Calculations with PBEsol in VASP were performed for one candidate at a time, in order to identify among 14 crystals that contain silicon one whose effective electron mass is 0.59 mₑ, within 0.02 mₑ. Values of the band gap, obtained in earlier calculations, are available for all candidates and are listed below.

| candidate | structure | band gap (eV) |
|---|---|---|
| ZnSiO3 | Cm | 1.0 |
| Rb4SiO4 | P-1 | 2.7 |
| Rb2SiF6 | Fm-3m | 7.3 |
| MgSiO3 | R32 | 5.0 |
| Si3GeO8 | P-4 | 5.2 |
| HfSiSe4 | I4_1/amd | 0.7 |
| MgHgSi2S6 | R3 | 1.4 |
| HfSi2N4 | R3m | 2.4 |
| Si3Sn3N8 | R3 | 1.5 |
| In4SiSnO10 | Amm2 | 1.2 |
| HfSiGeSnO8 | P2 | 2.5 |
| HfSiGe2O8 | P2/m | 1.8 |
| ZrSi3O8 | P3m1 | 4.6 |
| Hf3SiO8 | Pmm2 | 2.7 |

The selection was guided by earlier results for crystals that contain silicon, in which a larger band gap is mostly accompanied by a larger effective electron mass.

1. The calculation for HfSiSe4, taken first, gave 0.19 mₑ.
2. As the value fell short of the target, Si3GeO8, whose band gap is larger at 5.2 eV, was calculated next and gave 0.60 mₑ.

The search was accordingly concluded, this crystal being the one that was looked for.